Calculations at the PBE level in GPAW 26.7.0 were used to locate the biaxial strain in the (0001) plane at which B2PN (R3m) attains a band gap of 0.311 eV, to within 0.020 eV. Runs can be carried out only at -0.75, 0, +0.75 and +1.5 %, with no intermediate settings.

The first run, at +1.5 %, gives 0.530 eV.

With the first run placed at one end of the range of settings and its result too high, all remaining candidates lie on a single side. Among them, 0 % comes next, and it gives 0.313 eV. The target is met at 0 %, where we obtain 0.313 eV, after a total of two runs.